## Which of the point defects in crystals that contain bismuth has the wanted defect formation energy?

Which of 13 point defects in crystals that contain bismuth has a defect formation energy of 2.97 eV, within 0.30 eV? We calculate the defect formation energy with r2SCAN in the unnamed plane-wave code, one candidate at a time.

We start from the outward shift of the neighbours of each candidate, which earlier calculations have already provided:

| candidate | crystal structure | defect | mean outward shift of neighbours (Å) |
|---|---|---|---|
| Bi5SbTe9 | – | Te vacancy (site 5 of 9), sheet, cell of 29 atoms | -0.11 |
| Ba2TaBiO6 | R-3 | Ta-on-Bi antisite, cell of 40 atoms | -0.18 |
| YPdBi | half-Heusler | Bi vacancy, cell of 23 atoms | 0.08 |
| MoBiF6 | R-3 | Bi vacancy, cell of 31 atoms | 0.26 |
| Ag3BiTe4 | C2/m | Te vacancy (next to 4 Ag and 2 Bi), cell of 23 atoms | 0.05 |
| Li4CuAgBi2 | R3m | Li-on-Ag antisite, cell of 32 atoms | 0.01 |
| NiBi | NiAs type | Ni vacancy, cell of 31 atoms | -0.01 |
| BaAgBi | P6_3/mmc | Ag vacancy, cell of 23 atoms | -0.05 |
| NaTi2BiO6 | R3 | Na-on-Ti antisite (6-fold site), cell of 30 atoms | 0.26 |
| Mg2BiO4 | spinel | Mg vacancy, cell of 27 atoms | 0.22 |
| LaNiBi | half-Heusler | Bi vacancy, cell of 23 atoms | 0.23 |
| Ag4SnBi | F-43m | Sn vacancy, cell of 23 atoms | -0.05 |
| Bi2Sb4Te9 | – | Te vacancy (site 8 of 9), sheet, cell of 29 atoms | -0.11 |

The choice of candidate is guided by earlier results for point defects in crystals that contain bismuth, in which a larger outward shift of the neighbours mostly came with a higher defect formation energy.

First, we calculate the Mg vacancy in Mg2BiO4. The result is 7.04 eV. The value lies above the target. We therefore choose a crystal with a smaller outward shift of the neighbours, namely the Li-on-Ag antisite in Li4CuAgBi2 (0.01 Å), which gives -0.88 eV. From a linear estimate, an outward shift of the neighbours of about 0.11 Å should hit the target. Of the remaining crystals, the Bi vacancy in YPdBi is closest at 0.08 Å, and its result is 3.80 eV. Drawing a straight line through the previous two points, the target should be near an outward shift of the neighbours of 0.07 Å. The nearest remaining candidate is the Te vacancy in Ag3BiTe4, at 0.05 Å, which gives 0.95 eV. After four runs, the search ends without a match. From the results so far and the rule that guided the search, the crystal we are looking for should have an outward shift of the neighbours between 0.05 Å and 0.08 Å. However, none of the untried candidates falls in that range. The closest result was that of the Bi vacancy in YPdBi, at 3.80 eV.